For TeSe (P3_221), the strain normal to the plane should reach −0.50 %, within 0.10 %. The task is to find the biaxial strain in the (0001) plane at which this happens. Each run is a PBE+D3(BJ) calculation in VASP 6.6.1. The set of possible settings is -1.6, -0.8, +0.8 and +1.6 %, and no others can be run.

The search begins at −1.6 %. Here the result is 1.17 %. So far the result is too high. Since a crystal that is stretched in a plane usually gets thinner across it, the next setting should be −0.8 %. The run with −0.8 % gives 0.59 %. A linear estimate from the last two runs puts the target near +0.70 %. The closest setting I can use is +0.8 %. The result there is −0.54 %. This is within the tolerance. The search is complete.